**Finding the strain along [110] under uniaxial stress that gives Ge (diamond) a target mean nearest-neighbour distance**

At which strain along [110] under uniaxial stress does the mean nearest-neighbour distance of Ge (diamond) come to 2.4494 Å, within 0.0002 Å? Calculations with Tersoff in LAMMPS 22 Jul 2025 answer this. The data set covers -1, -0.5, 0, +0.5 and +1 % and no intermediate settings.

Starting at +0.5 % gives a value of 2.4498 Å.

So far the result is too high, and stretching a crystal usually moves its atoms apart. This points to 0 % as the next setting. It gives 2.4494 Å. This is within the tolerance, so the search ends here.